## Finding the biaxial strain in its plane that gives InClO (single layer) a chosen minimum direct gap

This section determines the biaxial strain in its plane that brings the minimum direct gap of InClO (single layer) to 2.77 eV within 0.01 eV. The calculations use PBE in GPAW 26.7.0. We can run the calculation only at -1.2, 0, +1.2 and +2.4 %.

The first run, at 0 %, gives 2.83 eV. This value is too high, and one run does not tell us which way to go, so we add a second run at +2.4 %. It gives 2.70 eV.

A linear estimate from the last two runs places the target near +1.1 %. We run at +1.2 %, the closest available setting, and obtain 2.77 eV. With this value inside the tolerance, the search stops. It takes three runs in all.

All runs from the preceding discussion appear in the table below in the order of their execution.

| strain (%) | minimum direct gap (eV) |
|---|---|
| 0 | 2.83 |
| 2.4 | 2.70 |
| 1.2 | 2.77 |